Which of 14 single layers had an electron affinity of 2.484 eV, to within 0.100 eV, was determined by calculating one candidate at a time with PW91 in GPAW.

Before the search, the band gap of each candidate was known from earlier calculations. The values were these.

```
candidate   band gap (eV)
Mg3Br5Cl            4.851
HfS2                1.309
WS2                 1.796
Ge6TeS5             1.183
PbO2                1.343
WTe2                1.054
AlN                 2.883
ZrHf2Se3S3          0.877
W3MoSe8             1.473
WSe2                1.532
TiSeS               0.583
ZrHf2Se6            0.585
ZrHf2S6             1.255
GaSBr               1.474
```

In earlier results for single layers, those with a larger band gap had mostly shown a smaller electron affinity. The candidates were selected on this basis. The first candidate was WSe2, with an electron affinity of 3.634 eV. The value lay above the target. AlN, with a larger band gap of 2.883 eV, was calculated next and gave 2.486 eV. This crystal met the tolerance, and the search stopped after two runs.